# Finding the strain along [001] under uniaxial stress for a set volume per atom in Ag3Sn (Pmmn)

Here, PET-MAD-S 1.6 calculations in UPET locate the strain along [001] under uniaxial stress that gives Ag3Sn (Pmmn) a volume per atom of 18.805 Å³ to within 0.007 Å³. Runs are possible at -1.6, -0.8, 0, +0.8 and +1.6 % only.

The first run, at -0.8 %, gives 18.834 Å³.

The value so far is too high. Since stretching a crystal usually gives it more volume, the search moves to -1.6 %, which gives 18.807 Å³.

The value falls within the tolerance of the target, which ends the search.